At which biaxial strain in the (010) plane does the volume per atom of Cu2Ag3AuSn2 (Pm) reach 17.733 Å³, to within 0.030 Å³? Calculations with PW91 in SIESTA 5.4.2 answer the question. The available runs cover -1.5, 0, +1.5 and +3 % and nothing in between.

We start at 0 % and obtain 17.939 Å³.

It is known that stretching a crystal usually gives it more volume. With the current value too high, the search moves to −1.5 % and obtains 17.738 Å³.

That meets the target: at −1.5 %, the value is 17.738 Å³, after two runs in all.